The question was which of 8 crystals that contain germanium had an elastic constant C13 of 55.34 GPa, within 3.00 GPa. It was answered by PBE calculations in VASP, one candidate after another. Earlier calculations had already given the volume per atom for every candidate, as shown in the following table.

\begin{tabular}{lr}
\hline
candidate & volume per atom (Å³) \\
\hline
Si3Ge (R3m) & 21.2 \\
GeSe2 (I-42d) & 29.6 \\
GeSnO4 (I-4m2) & 12.6 \\
Si2Ge (P-3m1) & 21.4 \\
RbAlGeO4 (P6\_3) & 16.6 \\
GeSn3 (P-4m2) & 33.3 \\
Si3Ge3N8 (R3) & 10.7 \\
Mg2GeO4 (P-3m1) & 11.4 \\
\hline
\end{tabular}

Earlier results for crystals that contain germanium showed that those with a larger volume per atom mostly had a lower elastic constant C13. This guided the choice of candidates.

The search started from GeSe2, which gave 14.82 GPa.

The result was below the target, and the next candidate was chosen with a smaller volume per atom. This was Si3Ge (21.2 Å³), which gave 33.80 GPa.

The straight line through the two latest results met the target at a volume per atom of about 11.7 Å³, and Mg2GeO4, at 11.4 Å³, was the nearest candidate left. It gave 55.04 GPa.

The value was within the tolerance, so this crystal was taken as the result of the search.